The question here is at which pressure the band gap of Al4Te2SeS (P3m1) reaches 1.179 eV, within 0.030 eV. Calculations with G0W0@PBEsol in VASP answer it. The structures were not relaxed with the same method. That step had been done with PBE+D3(BJ) beforehand. One thing to be aware of is that the setting cannot be varied freely. Runs are possible at 0, 2, 4 and 8 GPa and at no other values.

Starting at 0 GPa, the value is 1.635 eV.

Starting at an extreme setting has a useful consequence here: the value was too high, so every remaining candidate lies on the same side. The next run used 4 GPa and returned 1.186 eV.

This is close enough to the target of 1.179 eV, and the search ends after two runs.